Which of 11 films with (11-20) faces has an electron affinity of 4.290 eV, within 0.100 eV? To find out, I calculated the electron affinity of the candidates one at a time with r2SCAN+D3(BJ)-ATM in the unnamed plane-wave code.

Earlier calculations provide the band gap for all of the candidates, which I list here.

| candidate | crystal structure | film | band gap (eV) |
|---|---|---|---|
| LaYO3(11-20) | P-3m1 | 5.6 Å | 2.82 |
| GaIn4P5(11-20) | R3m | 6.1 Å | 0.88 |
| Al3InBAs5(11-20) | R3m | 5.9 Å | 0.29 |
| Ga2BSbAs2(11-20) | P3m1 | 9.7 Å | 0.82 |
| Sc6TeO12(11-20) | R-3 | 9.2 Å | 3.80 |
| In4AsP3(11-20) | P3m1 | 4.2 Å | 2.24 |
| Y2O3(11-20) | P-3m1 | 9.2 Å | 3.16 |
| KCaCO3F(11-20) | P-6m2 | 12.9 Å | 4.70 |
| Si2GeSnC2(11-20) | P3m1 | 7.1 Å | 0.32 |
| SrTa2O6(11-20) | P-31m | 5.3 Å | 4.92 |
| ZnAlPS(11-20) | R3m | 13.4 Å | 2.17 |

To choose the next candidate, I relied on earlier results for films with (11-20) faces: those with a larger band gap mostly show a smaller electron affinity.

1. The search began with Y2O3(11-20), which gave 1.181 eV.
2. This value is too low. A smaller band gap was called for, so I chose Al3InBAs5(11-20), at 0.29 eV, which gave 4.548 eV.
3. On a straight line through the two latest results, the target corresponds to a band gap of about 0.51 eV. Among the remaining crystals, Si2GeSnC2(11-20) is closest at 0.32 eV. It gave 4.228 eV.

The target is met by Si2GeSnC2(11-20), at 4.228 eV, after three runs in all.